MACE-MPA-0 calculations in MACE are used to find the biaxial strain in the (001) plane at which the mean nearest-neighbour distance of K3TaNb2O9 (Cmmm) equals 2.199 Å to within 0.001 Å. Runs are available at -0.8, 0, +0.8 and +1.6 % and at no other settings.

A first calculation at 0 % returns 2.187 Å.

The value obtained so far is too low. Since stretching a crystal usually moves its atoms apart, the next run uses +1.6 %, which gives 2.199 Å.

With this result inside the tolerance, we stop after two runs.